At which biaxial strain in the (010) plane does the volume per atom of ZnSe2C2 (Pc) equal 15.50 Å³, within 0.05 Å³? Calculations with PET-MAD-S 1.6 in UPET settle it. Only -2.4, -1.2, 0, +1.2 and +2.4 % can be used. Other settings are not available for runs.

At -2.4 %, the first calculation gives 15.25 Å³. The value so far is too low. It is known that stretching a crystal usually gives it more volume. The next setting is therefore 0 %. It gives 15.75 Å³. The last two runs define a straight line. It meets the target near -1.2 %. The run is made at -1.2 %, the nearest setting, and gives 15.51 Å³. This lies within the tolerance. The search took three runs.

The table lists all runs described above. They appear in the order they were made.

```
strain (%)  volume per atom (Å³)
-2.4                       15.25
0                          15.75
-1.2                       15.51
```